In this part we want to find the share of Pb replaced by P at which the density of KPb2 (cubic Laves) reaches 4.93 g/cm³, within 0.20 g/cm³. To answer this we ran calculations with PET-OMat-S in UPET. The calculations could be done at 0, 50, 75 and 100 % only.

The first run, at 0 %, gives 6.83 g/cm³. The value from the first run, at the extreme setting, was too high. With only one direction left to go, we moved on to 50 %. This run gave 5.31 g/cm³. The last step went the right way but not far enough, so we went on to 75 %. It gives 4.28 g/cm³. We could not find a setting that hits 4.93 g/cm³ within the tolerance. It sits between the results of the neighbouring settings 50 % and 75 %. Of these, 50 % comes closest with 5.31 g/cm³. Drawing a straight line between them suggests the target would be reached at about 59 %.